Tuning the mean nearest-neighbour distance of MgZnCd6Hg2Te10 (Pm) by biaxial strain in the (001) plane

For MgZnCd6Hg2Te10 (Pm), the biaxial strain in the (001) plane is sought at which the mean nearest-neighbour distance equals 2.803 Å to within 0.002 Å. The runs are done with PET-MAD-S 1.6 in UPET 0.3.1. The available settings are limited to -2, -1, 0, +1 and +2 %.

The run at 0 % comes first and gives 2.794 Å. So far the value was too low. The next setting, +1 %, lies on the side indicated by the fact that stretching a crystal usually moves its atoms apart. Its result was 2.802 Å. The target of 2.803 Å is met within the tolerance, and the search is complete.